For HfSnTe2Se2 (single layer), the biaxial strain in its plane is varied until the calculated mean nearest-neighbour distance equals 2.786 Å within 0.002 Å. All runs use PBE in Quantum ESPRESSO 7.5. Only the following settings can be evaluated: 0, +1.2, +2.4 and +4.8 %.

The starting point is 0 %. The result there is 2.770 Å. With the result too low, the next setting is chosen on the side indicated by physics: stretching a crystal usually moves its atoms apart. The run at +2.4 % returns 2.789 Å.

With the target enclosed by the values at 0 % and +2.4 %, the search continues at +1.2 %, which yields 2.780 Å. The search ends without a setting that satisfies the tolerance. Between the adjacent settings +1.2 % and +2.4 % the result crosses 2.786 Å, but neither value is close enough. Of the two, +2.4 % comes closest with 2.789 Å. Interpolating linearly, the target would be reached at about +2.0 %.